The task is to find the strain along [11-20] under uniaxial stress that brings the uniaxial stress of AlGaIn2N4 (P3m1) to 3.02 GPa within 0.30 GPa. I use PBEsol in VASP for each run. Only the following settings can be computed: -1.6, -0.8, +0.8 and +1.6 %.

I start at -0.8 %, which gives -1.63 GPa. With the value too low, I use the fact that more stretching needs more tensile stress and pick +1.6 % next. This gives 3.08 GPa. With this I have met the target of 3.02 GPa after two runs.